**Pressure as a means of setting the change in volume per atom of NbSiC2 (P6_3mc)**

This study identifies, by calculation, the pressure required for the change in volume per atom of NbSiC2 (P6_3mc) to equal -5.4 % within 0.2 %. All runs use PET-OMAD-S as implemented in UPET 0.3.1. The settings considered here are limited to 4, 8, 12 and 16 GPa.

The search begins at 16 GPa, where the value is -6.9 %.

Because the first run, performed at the limiting setting, fell short of the target, the search is confined to one side, and 8 GPa is evaluated next, yielding -3.8 %.

A linear estimate based on the last two runs places the target near 12.1 GPa. The closest setting available is 12 GPa, which yields -5.4 %.

Agreement with -5.4 % is thus achieved within the tolerance, concluding the search after three runs.

The runs described above are listed below in the order in which they were carried out.

```
pressure (GPa)  change in volume (%)
16                              -6.9
8                               -3.8
12                              -5.4
```